We want to know at which pressure the volume per atom of GeTeO4 (Cmmm) comes to 11.418 Å³, allowing 0.060 Å³ either way. PBE calculations in CP2K 2026.2 will tell us. You can only run the calculation at the following settings: 0, 5, 10, 15 and 20 GPa.

The first run, at 0 GPa, gives 12.582 Å³. So far the value is too high. Since pressure lowers the volume per atom, the next run uses 10 GPa, which gives 11.901 Å³. Fitting a straight line through the last two runs gives about 17.1 GPa for the target. The next run is therefore at 15 GPa, the nearest available setting, and gives 11.629 Å³. A linear estimate based on the last two runs points to about 18.9 GPa. We take the nearest available setting, 20 GPa, which gives 11.386 Å³. This is within the tolerance, so the search ends here.